Control of density in Al3GaSb2As2 (Fmm2) by biaxial strain in the (001) plane

The aim is to find the biaxial strain in the (001) plane at which Al3GaSb2As2 (Fmm2) has a density of 4.190 g/cm³, within 0.005 g/cm³. The density is calculated with PBE in GPAW. Calculations are available only at -0.8, 0, +0.8 and +1.6 %.

At 0 %, the first run yields 4.221 g/cm³. The value so far is too high. Since stretching a crystal usually lowers its density, the next setting is +0.8 %, which gives 4.187 g/cm³. With this result inside the tolerance, the search is complete after two runs. Exactly 4.190 g/cm³ would require about +0.729 %, as interpolation between the runs shows.